# Finding the pressure that gives Hf5Nb3 (Pm) a target lattice parameter b

We look for the pressure at which Hf5Nb3 (Pm) has a lattice parameter b of 2.8699 Å, within 0.0070 Å, and run LDA calculations in VASP 6.6.1 to find it. A run is possible at 0, 5, 10, 15 and 20 GPa, and at no setting in between or beyond.

Starting at 0 GPa, the calculation gives 2.9191 Å. The value so far is too high. Since pressure usually shortens the lattice parameters, the search moves to 10 GPa, which gives 2.8334 Å. A straight line through the last two runs reaches the target at about 5.7 GPa. The nearest available setting is 5 GPa, which gives 2.8709 Å. This lies within the tolerance, so the search stops.